## Search among crystals that contain oxygen for a crystal with a set minimum direct gap

Among 13 crystals that contain oxygen, a crystal with a minimum direct gap of 2.851 eV, within 0.200 eV, is sought. Candidates are calculated one after the other with G0W0@PBE in VASP. All calculations were performed on structures previously relaxed with r2SCAN+D3(BJ). The following table gives the mean atomic mass, already known, for each candidate.

| candidate | structure | mean atomic mass (u) |
|---|---|---|
| AgNO2 | Imm2 | 38.47 |
| MgH2O2 | P-3m1 | 11.66 |
| TeH2O3 | P1 | 29.60 |
| MgTiO3 | P4mm | 24.03 |
| LiHO | P4/nmm | 7.98 |
| H2SeO3 | P1 | 21.50 |
| MgSnO3 | P4mm | 38.20 |
| MgZrO3 | P4mm | 32.71 |
| CrO3 | Ama2 | 25.00 |
| MgSn5O6 | Pm | 59.49 |
| ScHO2 | R-3m | 19.49 |
| H2O | P4_2nm | 6.00 |
| AgCNO | P2_1/m | 37.47 |

The selection is guided by a trend seen in earlier results for crystals that contain oxygen: where the mean atomic mass is higher, the minimum direct gap is mostly smaller.

A first calculation was made for CrO3, giving 3.868 eV. Since the result was too high, MgZrO3 was chosen next for its higher mean atomic mass of 32.71 u. A value of 3.812 eV was obtained. The last result lies above the target, which points to a crystal with a higher mean atomic mass. MgSnO3, at 38.20 u, produces 2.781 eV. The result matches the target, 2.851 eV, and this crystal is accepted. The search is completed after three runs.